This part asks at which biaxial strain in the (001) plane the strain normal to the plane of C (diamond) comes to -0.5 %, with a tolerance of 0.1 %. To answer this, calculations were run with non-SCC DFTB in DFTB+. It should be kept in mind that runs are possible only at -3, -1.5, +1.5 and +3 %.

The value at -3 %, the first setting tried, is 1.0 %.

At this stage the value is too high. Since a crystal that is stretched in a plane usually gets thinner across it, the search moved to -1.5 %, and the calculation there gave 0.5 %.

The last two results suggest, using a straight line, that the target lies at about +1.5 %. The run at +1.5 %, the nearest available setting, gives -0.4 %.

With this value inside the tolerance, the search is finished.